The search concerns 8 crystals of space group Pmmm, of which one with a maximum atomic spin moment of 0.7 μB (within 0.1 μB) is wanted. Each maximum atomic spin moment is calculated separately with revTPSS in VASP 6.6.1. All calculations were performed on structures relaxed with PBEsol. Earlier calculations give the following values of the density of states near the Fermi level for the candidates.

```
candidate,DOS within 0.2 eV of the Fermi level (states/eV per atom)
Co2PdPt,1.0
FeCoNiPt,0.6
FeCoAuPd,0.8
FeCoNiPd,0.5
Ni3Pd,1.5
MnFeCoNi,1.2
Ni3Au,1.3
Co4PdPt3,0.9
```

The choice is guided by earlier results for crystals of space group Pmmm, in which those with a higher density of states near the Fermi level mostly have a smaller maximum atomic spin moment.

A maximum atomic spin moment of 1.9 μB is obtained for the first candidate, Co4PdPt3. Too high a value is obtained, so the search moves to a higher density of states near the Fermi level. For Ni3Au, with 1.3 states/eV per atom, the result is 0.6 μB. This crystal is therefore the one sought, and the search is ended.